# Screening crystals that contain aluminium for their band gap

The task here is to find, among 12 crystals that contain aluminium, a crystal whose band gap is 1.348 eV within 0.200 eV. Each candidate is calculated in turn with B3PW91 in PySCF 2.15.1. The atomic positions and cell shapes had already been relaxed with PBEsol before the present calculations.

The mean atomic mass of each candidate is already known and is listed in the table below.

| candidate | structure | mean atomic mass (u) |
|---|---|---|
| AlGaIn2As4 | P3m1 | 78.25 |
| AlGaIn2P4 | P3m1 | 56.28 |
| AlGa3As3P | Pm | 61.49 |
| Al2InBi3 | P3m1 | 132.62 |
| GaAlAs2 | Pmc2_1 | 61.64 |
| AlP | zinc blende | 28.98 |
| Al2InP3 | P3m1 | 43.62 |
| AlN | wurtzite | 20.49 |
| AlInAsP | R3m | 61.92 |
| Al4As3P | Amm2 | 45.46 |
| ScAlN2 | P3m1 | 24.99 |
| AlInBi2 | P-4m2 | 139.94 |

The search is guided by a trend seen in earlier results for crystals that contain aluminium, namely that those with a higher mean atomic mass mostly have a smaller band gap. For AlN, the first candidate, the calculation yields 6.055 eV. The result lies above the target, and we therefore turn to a crystal with a higher mean atomic mass: Al2InBi3, whose mean atomic mass is 132.62 u. It gives 0.000 eV. Too low. Following the rule of thumb, we move to a lower mean atomic mass and calculate AlInAsP (61.92 u), which gives 2.356 eV. Drawing a straight line through the last two results, we expect the target near a mean atomic mass of 92.17 u. The closest remaining candidate is AlGaIn2As4 (78.25 u), which yields 0.938 eV. At this point the search has come up empty. Read through the rule that steered the search, the results so far suggest that the crystal we want should have a mean atomic mass between 61.92 u and 78.25 u. None of the candidates we have not yet tried has a value in that window. Of all the crystals computed, AlGaIn2As4 came closest, at 0.938 eV.